Which of these 9 crystals of space group I4/mmm has a Fermi velocity of 14.22 ×10⁵ m/s, within 0.40 ×10⁵ m/s? Each candidate is calculated in turn, with rev-vdW-DF2 in Quantum ESPRESSO 7.5. From earlier calculations, the mean nearest-neighbour distance is known for every candidate. It is listed below.

| candidate | mean nearest-neighbour distance (Å) |
|---|---|
| InSe | 2.680 |
| WAs2 | 2.676 |
| WGe2 | 2.687 |
| LaC2 | 1.742 |
| AuCl | 2.655 |
| YC2 | 1.680 |
| Br | 2.862 |
| Sn | 3.339 |
| Cl | 2.615 |

In crystals of space group I4/mmm, the Fermi velocity is mostly higher where the mean nearest-neighbour distance is larger. Earlier results show this, and we use it to choose.

The search begins with LaC2, whose Fermi velocity is 7.50 ×10⁵ m/s.

The last result is too low. So a crystal with a larger mean nearest-neighbour distance is next: Cl, with 2.615 Å. It gives 11.21 ×10⁵ m/s.

From the last two results, a straight line gives a mean nearest-neighbour distance of about 3.323 Å. The candidate Sn, at 3.339 Å, is nearest. It gives 14.81 ×10⁵ m/s.

Since the result is too high, the next candidate has a smaller mean nearest-neighbour distance. This is Br, with 2.862 Å. Its result: 12.19 ×10⁵ m/s.

The search ends without a match. The results so far and the search rule place the wanted mean nearest-neighbour distance between 2.862 Å and 3.339 Å. No untried candidate has a mean nearest-neighbour distance in that range. The closest result was that of Sn, at 14.81 ×10⁵ m/s.